The question addressed is which of 9 crystals that contain oxygen has a band gap of 3.463 eV, within 0.100 eV. The band gap is calculated one candidate at a time with BLYP in VASP 6.6.1. Relaxation of the crystal structures was carried out earlier with r2SCAN.

For all candidates, the mean atomic mass is known in advance. The values are given in the following table.

| candidate | mean atomic mass (u) |
|---|---|
| Ag3SbO4 (R3c) | 63.67 |
| HfTi2WO8 (Cmmm) | 48.84 |
| Ag3PO4 (R3c) | 52.32 |
| Hf4SiGeSn2O16 (P-4m2) | 54.50 |
| KNaNb2O6 (R3m) | 34.39 |
| Ag3AsO4 (R3c) | 57.82 |
| LiNbO3 (R3c) | 29.57 |
| LaScAl2O6 (I-42m) | 33.38 |
| TiTa2CrO8 (Imm2) | 49.15 |

For crystals that contain oxygen, it is known from earlier results that a higher mean atomic mass mostly goes with a smaller band gap. Candidates are chosen with this in mind. A first calculation was made for HfTi2WO8, giving 0.000 eV. Since the result was too low, LaScAl2O6 was chosen next for its lower mean atomic mass of 33.38 u. A value of 3.083 eV was obtained. From a straight line through the last two points, the target is expected at a mean atomic mass of about 31.47 u. The run was made for LiNbO3, whose mean atomic mass of 29.57 u is closest, giving 3.529 eV. The result matches the target, 3.463 eV, and this crystal is accepted. The search is completed after three runs.